The task is to set the biaxial strain in the (0001) plane so that the bulk modulus of GaBP2 (R3m) is 94 GPa, give or take 1 GPa. We use PBE+D3(BJ) calculations in Quantum ESPRESSO 7.5. The runs are limited to 0, +1, +2 and +3 %.

We begin with a run at 0 %. It gives 109 GPa. The search started at one end of the range, and the result was too high. That leaves only the settings on one side. I chose +2 % for the next run. The result was 94 GPa. So the target of 94 GPa is met within the tolerance. It took two runs.